Which of 10 crystals of space group P-4m2 that contain oxygen has an effective electron mass of 0.73 mₑ, within 0.02 mₑ? Effective electron mass is calculated for one candidate at a time with r2SCAN in the unnamed plane-wave code.

For each candidate, the band gap from earlier calculations is listed below.

```
candidate      band gap (eV)
Cd2SeO                 0.435
ZrGeO4                 1.730
HfSi3O8                5.250
Zn2SeO                 0.944
CaZnO2                 1.653
LaTaO4                 2.441
HfGeO4                 1.798
Zn3CdO4                0.657
Hf4SiGeSn2O16          3.907
Si3GeO8                5.558
```

For crystals of space group P-4m2 that contain oxygen, earlier results indicate that the effective electron mass is mostly larger where the band gap is larger. Candidates are selected accordingly.

Candidate 1: LaTaO4, result 0.85 mₑ. This is too high, so a crystal with a smaller band gap is next: CaZnO2, with 1.653 eV. It gives 0.29 mₑ. A straight line through the last two results puts the target at a band gap of about 2.272 eV. Of the candidates left, HfGeO4 comes nearest, at 1.798 eV, and it gives 0.29 mₑ. Status: no match. Expected band gap range, from the results so far and the search rule: 1.798 eV to 2.441 eV. Untried candidates in that range: none. Closest result: LaTaO4, with 0.85 mₑ.